The question addressed here is which biaxial strain in the (010) plane gives ZrTiH2 (Pmmm) a mean nearest-neighbour distance of 1.8968 Å, with a tolerance of 0.0010 Å. The answer is obtained from PET-OMAD-S calculations in UPET. The set of admissible settings is restricted to -2, -1, 0, +1 and +2 %.

The search begins at 0 %, where the result is 1.9087 Å.

With the value too high, the relation that stretching a crystal usually moves its atoms apart determines the side on which to continue. The run at -2 % returns 1.8964 Å.

The result at -2 %, 1.8964 Å, lies within the tolerance, and the search ends after two runs.